On the biaxial strain in the (001) plane required for a prescribed band gap of ZrHf2TiO8 (C2/m)

This study seeks the biaxial strain in the (001) plane that brings the band gap of ZrHf2TiO8 (C2/m) to 4.71 eV, within 0.01 eV, by means of evGW0@r2SCAN calculations with VASP. The crystal structures entering these calculations had been optimized with HSE06. In the present work, only the settings 0, +0.5, +1 and +1.5 % were accessible to calculation.

The search starts at 0 % and returns 4.81 eV. A result that is too high at the outermost setting leaves only one direction open. The subsequent run therefore used +1 %, for which the value was 4.74 eV. A linear estimate based on the last two runs places the target near +1.43 %. The closest available setting is +1.5 %, which yields 4.71 eV. With this result inside the tolerance, the search is complete after three runs in total.